# Finding the biaxial strain in the (001) plane that gives a target volume per atom for TaNbRu2 (P4/mmm)

Target: volume per atom of TaNbRu2 (P4/mmm) equal to 15.86 Å³ within 0.01 Å³, varying biaxial strain in the (001) plane. Method PBEsol, code VASP 6.6.1. There are no runs outside 0, +0.75, +1.5 and +2.25 %, so intermediate settings cannot be checked.

I began at 0 % and got 15.56 Å³. Current result: too low. Stretching a crystal usually gives it more volume, so the correction points one way, and +0.75 % is the next run. It gives 15.65 Å³. Fitting a line through the last two results puts the target near +2.50 %. I ran the nearest setting, +2.25 %: 15.86 Å³. This meets the target within the tolerance. Total: three runs.